### Search among crystals of three elements for a crystal with a specified band gap

To identify a crystal with a band gap of 3.4 eV (tolerance 0.2 eV) among 14 crystals of three elements, HSE06@PBE calculations were run in GPAW for one candidate at a time. All crystal structures had been relaxed with PBE before these calculations.

The search was guided by the known mean atomic mass of each candidate, given in the table below.

```json
[
  {"candidate": "RbYS2", "structure": "R-3m", "mean atomic mass (u)": 59.62},
  {"candidate": "Pb2TeSe", "structure": "P3m1", "mean atomic mass (u)": 155.24},
  {"candidate": "Si5P6O25", "structure": "R-3", "mean atomic mass (u)": 20.17},
  {"candidate": "Na4Br3Cl", "structure": "Pm-3m", "mean atomic mass (u)": 45.89},
  {"candidate": "AlBiO3", "structure": "R3m", "mean atomic mass (u)": 56.79},
  {"candidate": "Si9Sn2C", "structure": "P3", "mean atomic mass (u)": 41.85},
  {"candidate": "RbNa3F4", "structure": "Imma", "mean atomic mass (u)": 28.80},
  {"candidate": "Ga6AsP5", "structure": "C2", "mean atomic mass (u)": 54.01},
  {"candidate": "Zn3CdO4", "structure": "P-4m2", "mean atomic mass (u)": 46.57},
  {"candidate": "ZnSiN2", "structure": "Pna2_1", "mean atomic mass (u)": 30.37},
  {"candidate": "Mg3ZnTe4", "structure": "P6_3mc", "mean atomic mass (u)": 81.09},
  {"candidate": "PbSnS2", "structure": "Pmc2_1", "mean atomic mass (u)": 97.51},
  {"candidate": "AgPS3", "structure": "C2/m", "mean atomic mass (u)": 47.00},
  {"candidate": "KNbO3", "structure": "P4mm", "mean atomic mass (u)": 36.00}
]
```

Earlier results for crystals of three elements showed that those with a higher mean atomic mass mostly had a smaller band gap. This guided the choice of candidates.

The first candidate was AgPS3, for which the band gap came out as 2.4 eV. As the last result was too low, the search moved to a lower mean atomic mass and took ZnSiN2 (30.37 u), giving 4.7 eV. A straight line through the last two results placed the target at a mean atomic mass of about 39.77 u. Of the remaining candidates, Si9Sn2C came closest (41.85 u) and gave 0.6 eV. According to a linear estimate, the target corresponded to a mean atomic mass of about 34.01 u. The next candidate was KNbO3 (36.00 u), which gave 3.5 eV. This matched the target of 3.4 eV within the tolerance, so this crystal was the one being looked for.